The search concerns 15 crystals of two elements, and the goal is a transverse speed of sound of 1.4 km/s, within 0.1 km/s. With MACE-MPA-0 in MACE, the candidates are calculated one at a time. Already available for all candidates is the mean atomic mass, listed in the following table.

```json
[
  {"candidate": "FeSi", "structure": "CsCl type", "mean atomic mass (u)": 42},
  {"candidate": "Al3Te4", "structure": "Fd-3m", "mean atomic mass (u)": 84},
  {"candidate": "MgCd", "structure": "P4/mmm", "mean atomic mass (u)": 68},
  {"candidate": "Si3Sn", "structure": "P-4m2", "mean atomic mass (u)": 51},
  {"candidate": "AgMo", "structure": "P2_1/m", "mean atomic mass (u)": 102},
  {"candidate": "Ta3Nb5", "structure": "Pmmm", "mean atomic mass (u)": 126},
  {"candidate": "LuAl5", "structure": "P6/mmm", "mean atomic mass (u)": 52},
  {"candidate": "Si5Ge", "structure": "C2/m", "mean atomic mass (u)": 36},
  {"candidate": "CoRh", "structure": "Fd-3m", "mean atomic mass (u)": 81},
  {"candidate": "Co7W", "structure": "Pmm2", "mean atomic mass (u)": 75},
  {"candidate": "GaAs", "structure": "rock salt", "mean atomic mass (u)": 72},
  {"candidate": "Mg2Hf", "structure": "cubic Laves", "mean atomic mass (u)": 76},
  {"candidate": "Si9Sn", "structure": "R3m", "mean atomic mass (u)": 37},
  {"candidate": "TiAl", "structure": "NiAs type", "mean atomic mass (u)": 37},
  {"candidate": "Si9Sn5", "structure": "R3m", "mean atomic mass (u)": 60}
]
```

Earlier results for crystals of two elements show that those with a higher mean atomic mass mostly have a lower transverse speed of sound. This trend guides the choice of candidates.

We begin with Si3Sn, which gives 3.0 km/s. This is too high, so a crystal with a higher mean atomic mass comes next: AgMo, with 102 u. It gives 2.2 km/s. With the last value too high, Ta3Nb5 is taken next, as its mean atomic mass (126 u) is higher. The calculation yields 1.4 km/s. With this result inside the tolerance, the search among the crystals stops here.